## Screening phosphorus-doped crystals that contain arsenic for a specified maximum gap near the Fermi level

Which of 9 phosphorus-doped crystals that contain arsenic has a maximum gap near the Fermi level of 0.585 eV, within 0.040 eV? The maximum gap near the Fermi level is calculated for one candidate at a time with PBE in VASP 6.6.1. Previously calculated distance to the site's neighbours for each candidate:

| candidate | crystal structure | defect | mean distance to neighbours (Å) |
|---|---|---|---|
| GaAs | zinc blende | P-doped, cell of 32 atoms | 2.412 |
| Al5SbAs4 | R3m | P-doped, cell of 30 atoms | 2.430 |
| CaMgAsBr | Pmm2 | P-doped, cell of 32 atoms | 2.600 |
| Li2NbAsO6 | R3 | P-doped, cell of 40 atoms | 1.747 |
| Cu3AsS4 | Pmn2_1 | P-doped, cell of 32 atoms | 2.118 |
| AlAs | zinc blende | P-doped, cell of 32 atoms | 2.408 |
| Sb2As2Te5Se | Cm | P-doped, cell of 30 atoms | 2.901 |
| Al5GaAs6 | Pmm2 | P-doped, cell of 24 atoms | 2.410 |
| BAs | wurtzite | P-doped, cell of 36 atoms | 1.996 |

In earlier results for phosphorus-doped crystals that contain arsenic, the maximum gap near the Fermi level is mostly smaller when the distance to the site's neighbours is larger. This is used to choose the next candidate.

For P-doped AlAs, the first candidate, the maximum gap near the Fermi level comes out as 1.465 eV. To bring the value down, P-doped Sb2As2Te5Se is taken next, with a larger distance to the site's neighbours of 2.901 Å. It gives 0.362 eV. The value is below the target, so P-doped CaMgAsBr comes next. Its distance to the site's neighbours, 2.600 Å, is smaller, and its result is 1.038 eV. The search ended without a match. The wanted crystal should have a distance to the site's neighbours between 2.600 Å and 2.901 Å. None of the untried candidates lies in this interval. Closest: P-doped Sb2As2Te5Se, with 0.362 eV.